Calculations with MACE-MPA-0 in MACE 0.3.16 were used to find at which biaxial strain in the (100) plane the mean nearest-neighbour distance of Al2GaInN4 (P-42m) came to 1.957 Å, within 0.001 Å. The calculations could be set up only at the following settings: 0, +1.5, +3 and +4.5 %.

At +3 %, the first result was 1.971 Å. At this point the result was too high. It is known that stretching a crystal usually moves its atoms apart, so the search moved to 0 %. This gave 1.956 Å. The result matched the target of 1.957 Å within the tolerance, and no further runs were made.